The task is to find the biaxial strain in the (100) plane at which ZnWO4 (P2/c) has a strain normal to the plane of 0.799 %, within 0.200 %. Each trial is a PBE calculation in CP2K 2026.2. It should be borne in mind that the computations are limited to -2, -1, +1 and +2 %.

The opening run is made at +1 %, and it returns -0.835 %. As the current value is too low and a crystal that is stretched in a plane usually gets thinner across it, the search moves to -2 %. This gives 1.855 %. Drawing a straight line through the two most recent results, we expect the target near -0.8 %. We therefore run at -1 %, the closest setting to hand, and obtain 0.910 %. We are within the tolerance, so the search is complete.

Below, the runs just described are set out in the order in which they were carried out.

```
strain (%),normal strain (%)
1,-0.835
-2,1.855
-1,0.910
```